### Pressure required for a target mean nearest-neighbour distance in Sr2TiSnO6 (P4/mmm)

For Sr2TiSnO6 (P4/mmm), the pressure giving a mean nearest-neighbour distance of 2.130 Å, within 0.001 Å, was sought. The runs used r2SCAN in VASP. Runs were available for 0, 2, 4 and 8 GPa, and only for these.

The run at 8 GPa came first and yielded 2.108 Å. 2 GPa was run next and gave 2.130 Å. It lay on the side indicated by physics, since pressure usually brings the atoms closer together and the value so far had been too low. The search ended here, since the result was within the tolerance.